# Finding the pressure that gives WMo3Se2S6 (Imm2) a wanted lattice parameter c

We look for the pressure that brings the lattice parameter c of WMo3Se2S6 (Imm2) to 5.526 Å, allowing a deviation of 0.002 Å. The runs are rev-vdW-DF2 calculations carried out in VASP. Calculations are available only at 0, 0.5, 1 and 2 GPa, so the answer has to be chosen from among these settings.

At 2 GPa, the first run gives a value of 5.509 Å. As the value we have is too low, we use the fact that pressure usually shortens the lattice parameters to decide where to go next. This points to 1 GPa, for which the calculation gives 5.525 Å. Since this lies within the tolerance of the target value, we stop here, having made two runs in total.